**Searching crystals that contain indium for a specified band gap**

The task is to find which of 14 crystals that contain indium has a band gap of 0.64 eV, within 0.07 eV. The band gap is calculated for one candidate at a time with rSCAN in VASP. Before these calculations, all structures were relaxed with PBE. Known values of the mean atomic mass are available for all candidates and are given in the following table.

```
candidate     structure  mean atomic mass (u)
AlIn4AsN4          Imm2                  61.7
ScIn5N6              Cm                  58.6
In2SbAs             R3m                 106.6
AlIn4As4P          I4mm                  81.7
AlIn3Cd2O8         R-3m                  51.7
ScInO3         P6_3/mmc                  41.6
AlGa2InSb4           Pm                  96.0
MgIn2Cd2SiO8         Cm                  45.3
YSc2InN4           Pmm2                  43.7
In2AgGe2       I4_1/amd                  96.6
Al2Ga3InN6         P3m1                  38.5
Al2InAs2P          Imm2                  58.3
YAlInN3            Imm2                  45.5
Al3GaIn2N6         P3m1                  38.7
```

The selection relies on a trend seen in earlier results for crystals that contain indium: a higher mean atomic mass mostly accompanies a smaller band gap. Starting with AlIn3Cd2O8, the calculated band gap is 1.55 eV. With the value too high, the next choice is AlIn4As4P, whose mean atomic mass of 81.7 u is higher. The calculation gives 0.00 eV. Joining the two latest results by a straight line gives a mean atomic mass of roughly 69.3 u for the target. Among those left, AlIn4AsN4, with 61.7 u, lies nearest. Its result is 0.00 eV. As the result lies below the target, Al2InAs2P is chosen next for its lower mean atomic mass of 58.3 u. It yields 1.62 eV. The result is too high. The next candidate therefore has a higher mean atomic mass: ScIn5N6, at 58.6 u, which gives 0.68 eV. The value is within the tolerance of the target, so this is the crystal that was looked for, and five runs were needed.